Among 14 crystals that contain scandium, a crystal with a maximum zone-centre phonon frequency without LO shift of 512.2 cm⁻¹ (tolerance 20.0 cm⁻¹) was sought. Each candidate was calculated in turn with PET-MAD-S 1.6 in UPET 0.3.1. The volume per atom of each candidate was already known from earlier calculations and is listed below.

| candidate | volume per atom (Å³) |
|---|---|
| Ba6NaSc (P-6m2) | 51.98 |
| YScInN3 (I4mm) | 12.96 |
| Sc2AlInN4 (I-4m2) | 10.97 |
| YScAlN3 (P3m1) | 11.36 |
| LaScAlN3 (P3m1) | 12.34 |
| ScGaN2 (P4/mmm) | 10.51 |
| ScRuB (P-62m) | 12.97 |
| ScTa5 (P-62m) | 19.06 |
| Sc5GaN6 (P2/m) | 11.00 |
| Y3Sc2AlN6 (Cm) | 12.62 |
| ScBN2 (R3m) | 10.09 |
| Y2Sc4InN7 (R3m) | 12.40 |
| ScNbMo2 (P2/m) | 17.35 |
| ScAl5Ga2N8 (P-42m) | 11.14 |

Among crystals that contain scandium, earlier data showed volume per atom and maximum zone-centre phonon frequency without LO shift mostly moving in opposite directions: a larger volume per atom usually meant a lower maximum zone-centre phonon frequency without LO shift. Candidates were picked accordingly.

The first candidate was ScGaN2, with a maximum zone-centre phonon frequency without LO shift of 574.6 cm⁻¹. Since the value exceeded the target, YScInN3 was chosen for its larger volume per atom of 12.96 Å³. The result was 586.8 cm⁻¹. With YScInN3, the value moved away from the target even though the volume per atom suggested otherwise. The search continued with this in mind. With the result too high, the search moved to a larger volume per atom: ScNbMo2 (17.35 Å³), which gave 290.1 cm⁻¹. By linear estimate, the target corresponded to a volume per atom of about 14.06 Å³. ScRuB was the closest remaining match at 12.97 Å³ and gave 506.7 cm⁻¹. The requirement was met, and no further crystals were examined.